Determination of the biaxial strain in the (0001) plane at which Ga4Se3S (R3m) attains a specified band gap

For Ga4Se3S (R3m), runs with PBE+D3(BJ) in VASP were used to locate the biaxial strain in the (0001) plane that gives a band gap of 0.730 eV ± 0.030 eV. Calculations are available only at the following settings: -1.6, -0.8, 0, +0.8 and +1.6 %.

The first run, at -0.8 %, gives 1.101 eV. This is above the target. Since one run does not show which direction to take, a second run is made at 0 %, giving 0.922 eV. On a straight line through the last two results, the target lies at approximately +0.86 %. At +0.8 %, the closest available setting, the value is 0.751 eV. The search therefore ends, having required three runs in total.